We search for the pressure that gives CF4 (C2/c) a band gap of 11.12 eV within 0.05 eV. The band gap is calculated with r2SCAN+D3(BJ)-ATM in the unnamed plane-wave code. Only the settings 0, 2, 4 and 8 GPa are available for calculation.

Starting at 0 GPa, the result is 10.46 eV. A value that is too low at the end of the range leaves only one direction open. This was the case for the first run. The next run used 4 GPa. The calculation gave 11.10 eV. The deviation from 11.12 eV is within the tolerance. In total, the search took two runs.